Target: a maximum zone-centre phonon frequency without LO shift of 269.14 cm⁻¹ for ZrW2 (cubic Laves), to within 1.00 cm⁻¹, by varying the biaxial strain in the (001) plane. Calculations were done with PBE in Quantum ESPRESSO 7.5. We can carry out calculations at -3.6, -2.4, -1.2 and 0 %, and at no other settings.

A first calculation at -1.2 % yields 262.13 cm⁻¹. That is too low, and one run does not show which way to go, so we tried -2.4 % next, which gives 268.66 cm⁻¹. That is within the tolerance of the target, so the search stops here.